To find the pressure at which Ni3Pd (Fm-3m) has a minimum optical phonon frequency of 168 cm⁻¹, within 1 cm⁻¹, a series of MACE-MPA-0 calculations was run in MACE 0.3.16. Runs can be performed at 0, 2, 4 and 8 GPa, and at no settings in between.

A first calculation at 0 GPa returns 157 cm⁻¹. The opening run sat at one end of the available settings, and the value it produced was too low. The remaining candidates all lie on one side, so 4 GPa comes next. Its result is 168 cm⁻¹. The result lies within the tolerance, and the search is complete after two runs.